Crystals that contain tin selected by band gap

Which of 10 crystals that contain tin has a band gap of 0.48 eV, to within 0.07 eV? The band gap is obtained candidate by candidate from PBEsol calculations in VASP.

From earlier calculations, the candidates have the following values of mean nearest-neighbour distance.

| candidate | mean nearest-neighbour distance (Å) |
|---|---|
| SnSiO4 (P6_3mc) | 1.66 |
| Ni3Pt3Sn2 (P-4m2) | 2.69 |
| OsSnTe (Pmn2_1) | 2.62 |
| Fe5SnN6 (C2/m) | 2.01 |
| SnSe2 (I4/m) | 2.69 |
| SiGeSnN4 (I2_12_12_1) | 1.80 |
| TiSnC2 (P-4m2) | 2.08 |
| Sn4PbTe5 (I4/mmm) | 3.14 |
| SnPb (P2/c) | 3.05 |
| HfTi3Ni4Sn4 (P-43m) | 2.55 |

Earlier calculations on crystals that contain tin indicate that mean nearest-neighbour distance and band gap mostly move in opposite directions: a larger mean nearest-neighbour distance usually accompanies a smaller band gap. The candidates are chosen accordingly.

1. SnSe2 is taken first and gives 0.00 eV.
2. This is too low, so a crystal with a smaller mean nearest-neighbour distance is taken next: HfTi3Ni4Sn4, whose mean nearest-neighbour distance is 2.55 Å. It gives 0.43 eV.

This crystal is therefore the one sought, and the search ends.